### Setting the Fermi velocity of Pd (fcc) by adjusting the pressure

Using PBEsol as run in the unnamed code, calculations are performed for Pd (fcc) at several values of the pressure until its Fermi velocity lies within 0.020 ×10⁵ m/s of 3.287 ×10⁵ m/s. For this question, the available settings are 0, 5, 10, 15 and 20 GPa. Runs at any setting in between cannot be made.

As a starting point, a run at 5 GPa yields 3.054 ×10⁵ m/s.

With the value below the target and only one run available, it is not clear in which direction to proceed, so the setting is tried at 10 GPa as well. This gives 3.134 ×10⁵ m/s.

A straight line through the last two results reaches the target at about 19.6 GPa. The nearest available setting is 20 GPa, which gives 3.281 ×10⁵ m/s.

The value now agrees with the target of 3.287 ×10⁵ m/s within the tolerance, and the search is complete after three runs.